# Searching crystals of space group R-3m that contain carbon for a chosen bulk modulus

This search goes through 13 crystals of space group R-3m that contain carbon to find a bulk modulus of 263 GPa, within 7 GPa. One candidate is calculated at a time, using PET-MAD-S 1.6 in UPET.

The volume per atom of each candidate is known from earlier calculations:

| candidate | volume per atom (Å³) |
|---|---|
| Zr2Nb2CN3 | 11.7 |
| MgZn3C4N8 | 10.6 |
| La2CF | 19.8 |
| Ta4V3C7 | 10.2 |
| Sc4C3 | 16.1 |
| In2CS | 16.8 |
| Mo2SiC | 12.7 |
| ZrNb4C2N3 | 11.4 |
| VMoC2 | 9.7 |
| Ta2SiC | 13.7 |
| Hf3MoC4 | 11.8 |
| LaYCF | 18.1 |
| Ta6NbC7 | 11.1 |

The search relies on a trend seen in earlier results for crystals of space group R-3m that contain carbon. Those with a larger volume per atom mostly have a lower bulk modulus. First comes La2CF, with a bulk modulus of 70 GPa. That is too low, so the next candidate has a smaller volume per atom: ZrNb4C2N3, with 11.4 Å³. It gives 252 GPa. The last two results, on a straight line, point to a volume per atom of about 10.9 Å³. Among those left, Ta6NbC7 is closest with 11.1 Å³. Its result is 249 GPa. This is against the rule of thumb: Ta6NbC7 lies further from the target. Other factors besides the volume per atom matter. The search continues. Since the value is too low, MgZn3C4N8 is chosen next for its smaller volume per atom, 10.6 Å³. It gives 114 GPa. Contrary to the rule of thumb, MgZn3C4N8 takes the value away from the target. So the volume per atom does not settle everything. The search proceeds. Since the value is too low, VMoC2 is chosen next for its smaller volume per atom, 9.7 Å³. It gives 264 GPa. This crystal meets the target, which ends the search after five runs.